The search runs over 9 crystals of space group I4mm. The target formation energy is −1.519 eV/atom, within 0.080 eV/atom. One candidate at a time gets a PBE calculation in VASP 6.6.1. Earlier calculations already give the mean nearest-neighbour distance for each candidate. The table shows them.

```
candidate	mean nearest-neighbour distance (Å)
InBiSeO2	2.440
Zr3Hf3RuN7	2.216
CaLaScO4	2.117
Sr3FeWO7	2.108
ZrHf2Nb2N5	2.232
NiWGe	2.602
InBiSO2	2.412
InBiTeO2	2.483
BaNi2GePb	2.635
```

We can lean on earlier results for crystals of space group I4mm. In those, the formation energy is mostly higher where the mean nearest-neighbour distance is larger. So we pick candidates with that in mind.

Take NiWGe first. It gives 0.154 eV/atom. That is too high. So we want a crystal whose mean nearest-neighbour distance is smaller. We take ZrHf2Nb2N5, with a mean nearest-neighbour distance of 2.232 Å. It gives −1.471 eV/atom. This is close enough to −1.519 eV/atom. So this crystal is the one we wanted.